For FePd3 (Pmmm), the share of Pd replaced by Pt is to be found at which the lattice parameter a equals 2.7617 Å within 0.0004 Å. Runs are made with PBE in the unnamed plane-wave code. Runs are limited to the following settings: 0, 33.3, 50, 83.3 and 100 %.

At 33.3 %, a value of 2.7606 Å is obtained. This is too low. Since one run does not show which direction to take, a second run is made at 50 %, giving 2.7545 Å. The last step went in the wrong direction, so 0 %, on the other side, is tried next. It gives 2.7615 Å. Agreement with the target within the tolerance is reached, and the search is closed, three runs having been made.